The biaxial strain in the (0001) plane required for BiSbTeSe2 (R3m) to have a band gap of 0.285 eV, within a tolerance of 0.005 eV, is found through a series of PBE+D3(BJ) calculations in VASP 6.6.1. Runs can be carried out at -1.2, 0, +1.2 and +2.4 %, and at no other setting.

The first run, at 0 %, gives 0.352 eV.

To learn which way to move from a value above the target, a second calculation is carried out at +1.2 %. It gives 0.318 eV.

A linear estimate from the last two results places the target near +2.4 %. The closest setting available, +2.4 %, yields 0.287 eV.

The result therefore matches the target of 0.285 eV within the tolerance, and no further runs are needed.